The aim was a lattice parameter c of 13.2524 Å for YAlInN3 (I4mm), with a tolerance of 0.0090 Å, reached by varying the pressure. All runs were done in VASP at the PBEsol level. Runs were available for 0, 2.5, 5, 7.5 and 10 GPa, and only for these.

The search began at 0 GPa, which gave 13.2973 Å.

The value so far was too high. Because pressure usually shortens the lattice parameters, the next run used 2.5 GPa, which gave 13.2487 Å.

The result lay within the tolerance of the target, so no further runs were made.

An interpolation between the runs placed exactly 13.2524 Å near 2.31 GPa.